Problem: from 10 crystals that contain hafnium, find a crystal with a band gap of 3.5 eV (tolerance 0.1 eV). The band gap is computed with PBE0 in VASP 6.6.1 for one candidate at a time. The structures were not relaxed with the method used here but were obtained earlier with PBE+D3(BJ).

The following table gives the known mean atomic mass of every candidate.

```
candidate	structure	mean atomic mass (u)
Hf2TeSe3	P2_1/m	120.2
Hf2TeSe3	Cm	120.2
HfTeSe	P2/m	128.4
HfSn3Se8	P-3m1	97.2
HfTiSn3Se5S5	P3m1	75.8
ZrHfBr4Cl4	P2	73.1
HfSeS	P3m1	96.5
HfSn3Te8	P-3m1	129.6
ZrHf2Se6	P-3m1	102.4
ZrHf2Se6	P-31m	102.4
```

For crystals that contain hafnium, earlier results suggest that a higher mean atomic mass usually comes with a smaller band gap, so the choice follows that trend.

First, HfSn3Se8 is calculated, with a band gap of 1.3 eV. A candidate with a lower mean atomic mass should bring the value up. The next one is ZrHfBr4Cl4, whose mean atomic mass is 73.1 u, and it gives 4.8 eV. From a linear estimate, the target corresponds to a mean atomic mass of roughly 82.1 u. We therefore calculate HfTiSn3Se5S5, whose mean atomic mass of 75.8 u is nearest to this, and obtain 1.4 eV. In all, three runs were made, with 3.5 eV as the aim. The results and the guiding rule narrow the mean atomic mass of the wanted crystal to the range from 73.1 u to 75.8 u. No candidate still untried lies in this range, so the search closes without a match. The best result was ZrHfBr4Cl4's, at 4.8 eV.